The aim was a lattice parameter a of 3.92 Å for SiGe2 (Imm2), within 0.01 Å, by adjusting the pressure. All runs were PET-MAD-S 1.6 calculations in UPET. The set-up only allows runs at 0, 2, 4 and 8 GPa, so I can't check any intermediate values.

The first run, at 0 GPa, gave 3.96 Å. Because pressure usually shortens the lattice parameters, a value that is too high tells you which side of the range to search. I therefore went to 4 GPa and got 3.89 Å. A linear estimate from the last two points puts the target at roughly 2.3 GPa, so the next run was at 2 GPa, the closest available setting, giving 3.92 Å. That falls within the tolerance, so no further runs were needed.